Reaching a set lattice parameter a in Bi2Te3 (R-3m) by changing the pressure

The question is at which pressure the lattice parameter a of Bi2Te3 (R-3m) reaches 4.2914 Å, within 0.0060 Å. We answer it with PBEsol calculations in VASP. Only 0, 1, 2 and 3 GPa are possible settings for a run here.

Starting from 1 GPa, we obtain 4.3441 Å. So far the result is too high. The physics helps here: pressure usually shortens the lattice parameters. Following that, we run 2 GPa and obtain 4.2933 Å. That lands within the tolerance around the target 4.2914 Å, and we stop.